## Finding the share of Sb replaced by As that gives AlSb (zinc blende) the wanted mean nearest-neighbour distance

This entry searches for the share of Sb replaced by As at which the mean nearest-neighbour distance of AlSb (zinc blende) is 2.5992 Å, allowing 0.0100 Å. PET-OMat-S calculations in UPET 0.3.1 supply the values. For reference, the settings that can be run are 0, 25, 50, 75 and 100 %. Values in between cannot be computed directly.

At 100 % the result is 2.4826 Å. The starting point was the extreme setting, and the value it produced was too low. Because no setting lies further out, the remaining candidates are all on one side. Running 75 % gives 2.5233 Å. Linearly, the last two runs point to about 28 %. The run at 25 %, as close as the settings allow, gives 2.5932 Å. That is close enough to the target of 2.5992 Å, and the search stops after three runs.